This search asks which strain along [001] under uniaxial stress gives SiGeO4 (Cmmm) an electronic permittivity of 3.90, within 0.01. The calculations are done with PBE in Quantum ESPRESSO 7.5. Runs can be done at -1.5, 0, +1.5 and +3 %, but not at any setting in between or beyond.

We start at +1.5 % and get 4.00. That is too high, and one run does not show which way to go, so a second run is made at 0 %. It gives 3.95. Drawing a straight line through the last two points puts the target near −1.5 %, so we run at −1.5 %, the closest setting available, and get 3.90. That meets the target of 3.90. The search is complete after three runs.